This search goes through 11 crystals with the zinc-blende structure until one reaches a maximum zone-centre phonon frequency without LO shift of 145 cm⁻¹ within 9 cm⁻¹. Calculations use LDA in CP2K, one candidate at a time.

The table lists the mean nearest-neighbour distance of each candidate, taken from earlier calculations.

| candidate | mean nearest-neighbour distance (Å) |
|---|---|
| ScN | 2.080 |
| CdTe | 2.793 |
| HgSe | 2.634 |
| ScP | 2.518 |
| GaP | 2.339 |
| AlAs | 2.438 |
| GaAs | 2.434 |
| InAs | 2.619 |
| HgTe | 2.804 |
| CdO | 2.175 |
| ZnTe | 2.609 |

Earlier results for crystals with the zinc-blende structure show that those with a larger mean nearest-neighbour distance mostly have a lower maximum zone-centre phonon frequency without LO shift. This guides the choice of the next candidate.

1. First, InAs is calculated, giving a maximum zone-centre phonon frequency without LO shift of 217 cm⁻¹.
2. Above the target, so the search turns to a larger mean nearest-neighbour distance. CdTe, at 2.793 Å, yields 151 cm⁻¹.

With this result, the sought crystal is found and the search is complete.